On the strain along [001] under uniaxial stress required for a given mean nearest-neighbour distance of CuAg (P4/mmm)

The question considered here is which strain along [001] under uniaxial stress gives CuAg (P4/mmm) a mean nearest-neighbour distance of 2.7433 Å, to within 0.0020 Å. It is answered with r2SCAN calculations carried out in GPAW. The set of settings at which calculations were possible is limited to -3, -1.5, 0, +1.5 and +3 %.

The search begins at +1.5 %, where the value obtained is 2.7310 Å.

At this stage the result is too low. It is known that stretching a crystal usually moves its atoms apart, and the search therefore moves to +3 %. This setting gives 2.7434 Å.

With this result inside the tolerance, the search is complete after two runs.